Which of 9 crystals with the half-Heusler structure has an elastic constant C44 of 39.5 GPa, within 1.0 GPa? The elastic constant C44 is computed one candidate at a time with PET-OMAD-S in UPET. Each candidate's mean nearest-neighbour distance, from earlier calculations:

| candidate | mean nearest-neighbour distance (Å) |
|---|---|
| MgAgSb | 2.80 |
| MgAgAs | 2.68 |
| MgAgBi | 2.87 |
| TiPdGe | 2.55 |
| LiMgP | 2.58 |
| ScAuSi | 2.65 |
| ScPdSb | 2.72 |
| InAuBi | 2.93 |
| MgAgP | 2.62 |

For crystals with the half-Heusler structure, previous calculations show mean nearest-neighbour distance and elastic constant C44 mostly moving in opposite directions: a larger mean nearest-neighbour distance, a lower elastic constant C44. The choice follows from that.

The first candidate is TiPdGe, with an elastic constant C44 of 68.5 GPa.

Since the value is too high, the next candidate is MgAgAs, whose mean nearest-neighbour distance is larger (2.68 Å). Result: 24.9 GPa.

A linear estimate from the last two points gives a mean nearest-neighbour distance of about 2.64 Å. ScAuSi (2.65 Å) is nearest and gives 59.2 GPa.

Result: nothing found. To reach 39.5 GPa, the crystal would need a mean nearest-neighbour distance in the range 2.65 Å to 2.68 Å, judging by the runs so far and the search rule. None of the candidates not yet tried lies there. The closest was MgAgAs, with 24.9 GPa.